**Choosing the biaxial strain in the (10-10) plane that gives B (R-3m) a wanted maximum zone-centre phonon frequency without LO shift**

We want the biaxial strain in the (10-10) plane at which B (R-3m) has a maximum zone-centre phonon frequency without LO shift of 1227.81 cm⁻¹, give or take 4.00 cm⁻¹. To find it we run PBEsol calculations with VASP. What we have to work with is a fixed set of settings, namely -2.4, -1.6, -0.8 and 0 %.

We start at 0 %, which gives 1182.70 cm⁻¹. An extreme setting was tried first, and its value is too low. The search therefore moves to the remaining side, starting with -1.6 %, which yields 1229.70 cm⁻¹. That is within the tolerance of the target, so the search stops here.